Find the strain along [001] under uniaxial stress for which the volume per atom of MgZn3O4 (Amm2) equals 12.930 Å³, within 0.006 Å³. The calculations use PBE and run in Quantum ESPRESSO. The allowed settings are 0, +0.75, +1.5 and +2.25 %. We cannot run a calculation at any other setting.

Start with 0 %. The calculation returns 12.846 Å³. The value so far is too low. We know that stretching a crystal usually gives it more volume. So the next setting is +1.5 %, on the side this points to. It gives 12.931 Å³. The target of 12.930 Å³ is reached within the tolerance. The search ends after two runs.